# Searching crystals that contain tin for a given volume per atom

Calculations with rVV10 in the unnamed plane-wave code are run on 11 crystals that contain tin in turn. The aim is a volume per atom of 29.298 Å³. The tolerance is 0.500 Å³. For all candidates, the mean atomic mass is known in advance. It is listed in the following table.

| candidate | mean atomic mass (u) |
|---|---|
| Ge6Sn2TeSe6S (Cm) | 82 |
| Cd3Sn3Te3SeS2 (Cm) | 102 |
| SrSnTeSe2 (R3m) | 98 |
| GeSnS2 (P4mm) | 64 |
| CoCuAgSn (Pmmm) | 87 |
| ZnSnTeSe (R3m) | 98 |
| SnPbTeSe (R3m) | 133 |
| SnO (Cmc2_1) | 67 |
| Sn2SeS (Pmc2_1) | 87 |
| Ge4Sn4Te9S3 (P1) | 100 |
| Re2Sn2Te7Se (P3m1) | 132 |

Among crystals that contain tin, a higher mean atomic mass mostly goes with a larger volume per atom. The search uses this to choose the next candidate.

The search begins with CoCuAgSn, which gives a volume per atom of 15.571 Å³. The result lies below the target. The search moves to a higher mean atomic mass. The next candidate is SnPbTeSe, with 133 u. It yields 32.085 Å³. A straight line through the last two results puts the target at a mean atomic mass of about 125 u. Among the remaining candidates, Re2Sn2Te7Se comes nearest, at 132 u. It gives 28.883 Å³. This crystal is the one that was looked for. The search ends here.